The question: at which strain along [100] under uniaxial stress does the density of Ga2InP3 (I-4m2) reach 4.442 g/cm³, within 0.004 g/cm³? We answer it with PBEsol calculations in the unnamed plane-wave code. The available settings are -3.6, -2.4, -1.2 and 0 %. No other values can be run.

At 0 %, the first run gives 4.412 g/cm³. We try −1.2 % next, because the value is too low and stretching a crystal usually lowers its density. The run gives 4.439 g/cm³. Close enough. The search stops after two runs.